Selecting from films that contain cobalt by density of states near the Fermi level

Among 11 films that contain cobalt, one with a density of states near the Fermi level of 0.66 states/eV per atom (tolerance 0.03 states/eV per atom) is sought. Each candidate is calculated separately, PBEsol in VASP 6.6.1. The candidates and their mean nearest-neighbour distances, as found in earlier calculations, are as follows.

| candidate | crystal structure | film | mean nearest-neighbour distance (Å) |
|---|---|---|---|
| MnCoAs(100) | Pmm2 | 8.8 Å | 2.341 |
| FeCo3(111) | Cu3Au type | 8.0 Å | 2.421 |
| AlCo2Pt(110) | Pmmm | 4.3 Å | 2.461 |
| Co3PdPt2O6(010) | C2/m | 4.2 Å | 1.860 |
| CoRuSi2(100) | P2_1 | 13.7 Å | 2.309 |
| Co3Cu(001) | – | 8 Å, Cu at the surface | 2.388 |
| Co2NiSi6(10-10) | P-3m1 | 9.8 Å | 2.276 |
| TiAl2CoNi2(010) | Amm2 | 8.3 Å | 2.419 |
| Al4Co2NiPt(110) | P4/mmm | 4.0 Å | 2.469 |
| Ti2CoPtSi2(010) | P2_1/m | 3.7 Å | 2.333 |
| GaCo3(0001) | P6_3/mmc | 8.1 Å | 2.435 |

Among films that contain cobalt, a larger mean nearest-neighbour distance has mostly gone with a higher density of states near the Fermi level in earlier results. The search uses this to pick candidates.

The search starts at FeCo3(111), which gives a density of states near the Fermi level of 1.02 states/eV per atom. The result is too high. Moving to a smaller mean nearest-neighbour distance, Co2NiSi6(10-10) at 2.276 Å gives 0.43 states/eV per atom. A straight line through the last two results puts the target at a mean nearest-neighbour distance of about 2.333 Å. Nearest remaining: Ti2CoPtSi2(010) (2.333 Å), which gives 0.74 states/eV per atom. From the last two results on a straight line, the target lies at about 2.318 Å in mean nearest-neighbour distance. The run on CoRuSi2(100) (2.309 Å) gives 0.52 states/eV per atom. The search ended without a match. Based on the results so far and the search rule, the wanted crystal should have a mean nearest-neighbour distance between 2.309 Å and 2.333 Å, but none of the untried candidates falls in that range. The closest result was that of Ti2CoPtSi2(010), at 0.74 states/eV per atom.